The aim is to find the biaxial strain in the (100) plane that brings the volume per atom of Co2CuGe2 (Pmma) to 13.24 Å³, within a tolerance of 0.03 Å³. The calculations are carried out with PBE in the unnamed code. No settings other than -1.6, -0.8, 0, +0.8 and +1.6 % could be computed in this series.

The first run, at 0 %, gave 12.97 Å³. Given that stretching a crystal usually gives it more volume, a value that is too low indicates on which side the next setting should lie. Accordingly, +1.6 % was chosen and gave 13.25 Å³. The target is thus met within the tolerance, and the search concludes.